**Target density for BaSe (rock salt) and the pressure that gets there**

Aim: find the pressure at which BaSe (rock salt) has a density of 4.76 g/cm³, within 0.01 g/cm³. The runs use LAK in VASP 6.6.1. For reference, the available settings are 0, 0.5, 1 and 1.5 GPa, and no others.

Starting at 0 GPa, the result is 4.70 g/cm³. Current result too low. Physically, pressure raises the density. That points towards 0.5 GPa, which returns 4.76 g/cm³. This meets the target of 4.76 g/cm³ to within the tolerance, and the search ends.